## Setting the lattice parameter c of CaCo2CO (Fmmm) by varying the pressure

We search for the pressure at which the lattice parameter c of CaCo2CO (Fmmm) equals 8.745 Å within 0.002 Å, using PBE in GPAW. Runs can only be done at 0, 2, 4 and 8 GPa. Nothing in between is available.

The first run, at 0 GPa, gives 8.756 Å. We know that pressure usually shortens the lattice parameters. With the value so far too high, the next setting to try is 4 GPa. It gives 8.735 Å. Joining the last two results by a straight line gives about 2.1 GPa for the target. At 2 GPa, the nearest setting, the result is 8.746 Å. The target of 8.745 Å is met within the tolerance, and the search finishes after three runs.